For 12 crystals of space group Pa-3, the aim was to find one with an elastic constant C44 of 63.5 GPa, within 3.0 GPa. The elastic constant C44 was obtained one candidate at a time, with PET-MAD-S 1.6 in UPET. The mean nearest-neighbour distance of each candidate is known from earlier calculations and is listed below.

| candidate | mean nearest-neighbour distance (Å) |
|---|---|
| NiTe2 | 2.644 |
| CdS2 | 2.292 |
| PdTe2 | 2.792 |
| OsS2 | 2.282 |
| ZnSe2 | 2.458 |
| RuS2 | 2.251 |
| NiP2 | 2.213 |
| PdP2 | 2.254 |
| HgSe2 | 2.525 |
| FeS2 | 2.187 |
| PtP2 | 2.255 |
| GaP | 2.315 |

The candidates were chosen with the help of earlier results for crystals of space group Pa-3, in which a larger mean nearest-neighbour distance mostly goes together with a lower elastic constant C44.

The first candidate taken was OsS2, and its elastic constant C44 came out as 104.0 GPa.

Too high a result was obtained, and the next candidate, ZnSe2, was picked for its larger mean nearest-neighbour distance of 2.458 Å. Its result is 43.6 GPa.

Too low a result was obtained, and the next candidate, GaP, was picked for its smaller mean nearest-neighbour distance of 2.315 Å. Its result is 61.6 GPa.

This lies within the tolerance, and the search was stopped after three runs, with this crystal as the result.